### Volume per atom of TiZnCO (R3m) as a function of biaxial strain in the (10-10) plane

The question is which biaxial strain in the (10-10) plane brings the volume per atom of TiZnCO (R3m) to 12.97 Å³, within 0.01 Å³. It is answered by PET-OMat-S calculations carried out with UPET 0.3.1. Runs are available at 0, +0.5, +1 and +1.5 % and at no intermediate or further settings.

The first calculation is done at 0 % and gives 12.74 Å³. The result so far is too low. Since stretching a crystal usually gives it more volume, the next run used +0.5 %, which gave 12.82 Å³.

A straight line through the last two runs reaches the target at about +1.44 %. The nearest available setting is +1.5 %, which gives 12.97 Å³. This is sufficiently close to the target of 12.97 Å³, so the search ends after three runs.